Biaxial strain in the (001) plane as a means of setting the mean nearest-neighbour distance of AlSb (zinc blende)

We seek the biaxial strain in the (001) plane at which the mean nearest-neighbour distance of AlSb (zinc blende) equals 2.6936 Å to within 0.0020 Å. The calculations use PBE as implemented in SIESTA. Runs are limited to -4.5, -3, -1.5 and 0 %, and no intermediate settings are available.

The initial calculation at 0 % yields 2.7072 Å. Physically, stretching a crystal usually moves its atoms apart. As the value so far is too high, the next run was made with −3 %, which yields 2.6789 Å. Drawing a straight line through the two most recent points gives about −1.4 % for the target. The closest setting we can use is −1.5 %, and it yields 2.6928 Å. This meets the target: at −1.5 % the value is 2.6928 Å, after three runs in total.